Candidates from 12 crystals of space group P-3m1 are calculated one by one with TPSS in VASP 6.6.1 until one has a density of states at the Fermi level of 0.496 states/eV per atom within 0.010 states/eV per atom. The structures had been relaxed with PBEsol before these calculations.

Known values of mean atomic mass for the candidates are given below.

| candidate | mean atomic mass (u) |
|---|---|
| TlIr2Sn2 | 165.25 |
| TlIr2Si2 | 129.00 |
| ZnNiSn2 | 90.37 |
| Ti4Al2CN | 33.93 |
| Ti4Al2PC | 36.05 |
| ZnIn2Ni | 88.43 |
| TlIr2Ge2 | 146.82 |
| ZnGa2Ni | 65.88 |
| TlIr2Pb2 | 200.64 |
| ZnNiPb2 | 134.62 |
| Ti4Al2CO | 34.18 |
| ZnNiGe2 | 67.33 |

Earlier results for crystals of space group P-3m1 show that those with a higher mean atomic mass mostly have a lower density of states at the Fermi level, which guides the choice.

For the first candidate, ZnNiGe2, the density of states at the Fermi level is 0.388 states/eV per atom. The value falls short of the target, so Ti4Al2CN, with a lower mean atomic mass of 33.93 u, comes next and gives 0.492 states/eV per atom. The search therefore ends here, with this crystal as the one sought.